For CdCl2 (single layer) I looked for the biaxial strain in its plane that gives an electron affinity of 4.18 eV, accepting a deviation of up to 0.01 eV. The calculations were done with PBE in CP2K 2026.2. I can run the calculation at -0.8, 0, +0.8 and +1.6 % and at no other setting.

Starting point: 0 %, with a result of 4.23 eV. The value is above the target. With only one point I cannot tell which way to move, so I ran a second calculation at −0.8 %, which gives 4.18 eV. This is close enough to the target of 4.18 eV, and the search ends after two runs.